**Control of the net spin moment per atom of Fe3NiN (Pm-3m) by pressure**

PBEsol calculations with VASP 6.6.1 locate the pressure giving Fe3NiN (Pm-3m) a net spin moment per atom of 1.476 μB (tolerance 0.010 μB). The accessible settings are restricted to 0, 1.5, 3, 4.5 and 6 GPa.

Starting at 0 GPa gives 1.511 μB. An end setting was tried first, and its result exceeded the target. Settings on one side are left, so 3 GPa is run next, yielding 1.300 μB. Since the results at 0 GPa and 3 GPa enclose the target, we calculate at 1.5 GPa and obtain 1.478 μB. This meets the target of 1.476 μB within tolerance, ending the search after three runs. Interpolation between the runs places exactly 1.476 μB at about 1.52 GPa.